Choosing among crystals of space group C2/m by formation energy

We have 12 crystals of space group C2/m. We look for one with a formation energy of −2.2828 eV/atom, within 0.0900 eV/atom. Each candidate is calculated separately with PBEsol, using the unnamed code.

The table lists the mean nearest-neighbour distance for each candidate. These values come from earlier calculations.

| candidate | mean nearest-neighbour distance (Å) |
|---|---|
| CoRu5Sn6 | 2.657 |
| SnPb3Se4 | 3.007 |
| Ba3IrO6 | 2.138 |
| SnPb3Te4 | 3.178 |
| Al2Ga2GeO8 | 1.811 |
| YScGa6N8 | 2.051 |
| Mn2PdIr | 2.603 |
| Al2Ga2SnO8 | 1.845 |
| SnPb3S4 | 2.904 |
| ZrSi4GeN8 | 1.850 |
| ScAl2Cu3O6 | 1.871 |
| HfTiMo2Si4 | 2.519 |

To choose, we look at earlier results for crystals of space group C2/m. There, a higher formation energy mostly goes with a larger mean nearest-neighbour distance. The search begins with SnPb3Se4, which gives −0.5152 eV/atom. The value is above the target. The next candidate should have a smaller mean nearest-neighbour distance. We take Ba3IrO6, whose mean nearest-neighbour distance is 2.138 Å. The result is −2.0825 eV/atom. By a linear estimate, the target needs a mean nearest-neighbour distance of about 2.027 Å. The nearest crystal left is YScGa6N8, with 2.051 Å. Its value is −0.5179 eV/atom. For YScGa6N8 the value moved the wrong way. The rule of thumb fails here. The mean nearest-neighbour distance alone does not decide the result. We continue. We are too high. A crystal with a smaller mean nearest-neighbour distance should help. Al2Ga2GeO8 has 1.811 Å and gives −2.3133 eV/atom. This is the crystal sought. We found it after four runs.